Finding the pressure at which MgO (rock salt) reaches a chosen maximum zone-centre phonon frequency without LO shift

The question here is at which pressure the maximum zone-centre phonon frequency without LO shift of MgO (rock salt) reaches 440.2 cm⁻¹, within 2.0 cm⁻¹. Calculations with r2SCAN in VASP answer it. Since the calculations can only be done at 0, 1.5, 3 and 6 GPa, the question really comes down to which of these settings gets closest.

At 3 GPa, the starting point, the result is 423.4 cm⁻¹. Too low so far. To see which way the value moves, a second run was made at 0 GPa, with the result 407.3 cm⁻¹.

From the last two runs, a linear estimate gives about 6.1 GPa. Taking the nearest available setting, 6 GPa, the result is 439.1 cm⁻¹. Since this is within the tolerance, the search is finished, with three runs in total.